### Screening of crystals that contain scandium for a target bulk modulus

To identify a crystal with a bulk modulus of 107 GPa (tolerance 4 GPa) among 13 crystals that contain scandium, LDA calculations were run in Quantum ESPRESSO 7.5 for one candidate at a time.

For each candidate, the formation energy was already available from earlier calculations and is listed here.

<table>
<tr><th>candidate</th><th>structure</th><th>formation energy (eV/atom)</th></tr>
<tr><td>Sc4CuAg3</td><td>Im-3m</td><td>−0.300</td></tr>
<tr><td>ScInO3</td><td>R3c</td><td>−2.890</td></tr>
<tr><td>ScInCu2O4</td><td>P-3m1</td><td>−2.011</td></tr>
<tr><td>ScPd3</td><td>Cu3Au type</td><td>−0.898</td></tr>
<tr><td>YScN2</td><td>P4/mmm</td><td>−2.137</td></tr>
<tr><td>ScCuSn</td><td>half-Heusler</td><td>−0.635</td></tr>
<tr><td>YScAlN3</td><td>P3m1</td><td>−1.851</td></tr>
<tr><td>Sc3AlPb</td><td>Pm-3m</td><td>0.056</td></tr>
<tr><td>Sc3InN</td><td>Pm-3m</td><td>−1.372</td></tr>
<tr><td>Sc3Au2Pt</td><td>P-3m1</td><td>−0.980</td></tr>
<tr><td>YScGaInN4</td><td>P2/m</td><td>−1.083</td></tr>
<tr><td>ScAlGa2N4</td><td>Cmmm</td><td>−1.117</td></tr>
<tr><td>Sc3AlN</td><td>Pm-3m</td><td>−1.289</td></tr>
</table>

Earlier results for crystals that contain scandium had shown a tendency for those with a higher formation energy to have a lower bulk modulus, and the search made use of this.

1. For ScAlGa2N4, the first crystal calculated, the result was 246 GPa.
2. The value was above the target. A crystal with a higher formation energy, Sc3AlPb at 0.056 eV/atom, was calculated next and yielded 54 GPa.
3. A linear estimate from the two most recent results put the target near a formation energy of −0.268 eV/atom. The closest remaining candidate was Sc4CuAg3, with −0.300 eV/atom, which yielded 105 GPa.

With this result, the crystal that was looked for had been found.